## Screening crystals of space group P4/nmm that contain arsenic for a target density

The search covers 9 crystals of space group P4/nmm that contain arsenic, with the goal of a density of 7.289 g/cm³ within 0.200 g/cm³. One candidate at a time is calculated with MACE-MPA-0, run in MACE.

The following table lists the candidates together with their known mean atomic mass.

```
candidate  mean atomic mass (u)
YZnAsO                    61.30
SrPd2As2                  90.06
LiMnAs                    45.60
ErCuAs2                   95.16
EuPdPtAs2                120.66
SrPt2As2                 125.52
MnCuAs                    64.47
CeAsP                     82.01
SrNi2As2                  70.97
```

In earlier results for crystals of space group P4/nmm that contain arsenic, candidates with a higher mean atomic mass have mostly had a higher density. This is used here to narrow the choice.

The search starts with CeAsP. Its calculated density is 6.321 g/cm³.

Since the last result is too low, ErCuAs2 is chosen next for its higher mean atomic mass of 95.16 u. The calculation gives 8.521 g/cm³.

Joining the last two results with a straight line points to a mean atomic mass of about 87.80 u. Among those still untried, SrPd2As2 (90.06 u) is nearest, and its result is 7.333 g/cm³.

Its result matches the target of 7.289 g/cm³ within the tolerance, so the search stops after three runs with this crystal.